**Matching a required surface energy within a set of films with (11-20) faces**

Among 14 films with (11-20) faces, a crystal with a surface energy of 1.445 J/m², within 0.020 J/m², was sought. Candidates were calculated one after another using PBE+D3(BJ) in SIESTA.

Values of mean nearest-neighbour distance for each candidate, taken from earlier calculations, were as follows.

| candidate | crystal structure | film | mean nearest-neighbour distance (Å) |
|---|---|---|---|
| MgCdSeS(11-20) | P3m1 | 12.5 Å | 2.4886 |
| AlInBiSb(11-20) | R3m | 4.6 Å | 2.7390 |
| CdSe(11-20) | wurtzite | 6.4 Å | 2.6404 |
| LuCuIN(11-20) | P3m1 | 7.4 Å | 2.1466 |
| GaInSb2(11-20) | P3m1 | 4.5 Å | 2.7003 |
| HgCdTe2(11-20) | R3m | 9.2 Å | 2.8001 |
| MgSnN2(11-20) | R3m | 3.4 Å | 1.9881 |
| ZnSe(11-20) | wurtzite | 11.9 Å | 2.4457 |
| Ba2SO(11-20) | R-3m | 6.2 Å | 2.7168 |
| ZnCdTe2(11-20) | R3m | 9.0 Å | 2.6860 |
| Ag2BrCl(11-20) | R-3m | 7.9 Å | 2.7027 |
| AlGaSbAs(11-20) | P3m1 | 6.3 Å | 2.5277 |
| ZnHgSeS(11-20) | P3m1 | 6.2 Å | 2.4158 |
| In2AsP(11-20) | R3m | 6.4 Å | 2.5943 |

Among films with (11-20) faces, a larger mean nearest-neighbour distance had mostly gone with a lower surface energy in earlier results, and the choice was guided by this.

ZnCdTe2(11-20) was calculated first and gave 0.422 J/m². The result was below the target, so the next candidate had a smaller mean nearest-neighbour distance. This was LuCuIN(11-20) (2.1466 Å), which gave 1.004 J/m². The value was too low. The search moved to a smaller mean nearest-neighbour distance with MgSnN2(11-20) (1.9881 Å), which gave 1.441 J/m². This crystal was within the tolerance of the target, and the search ended after three runs.